The question is which share of Fe replaced by Al brings the density of states near the Fermi level of Fe2CoNi (P4/mmm) to 0.79 states/eV per atom, within 0.03 states/eV per atom. Runs with PBEsol in VASP are used to find it. The search is restricted to 0, 25, 50, 75 and 100 %, since runs are possible at these settings alone.

A first calculation is made at 100 %. It yields 0.55 states/eV per atom. The first run was made at an extreme setting. Its result was too low. This left only the settings on one side as candidates. The next choice was 50 %, which gave 0.79 states/eV per atom. This value is within the tolerance. The search ends after two runs.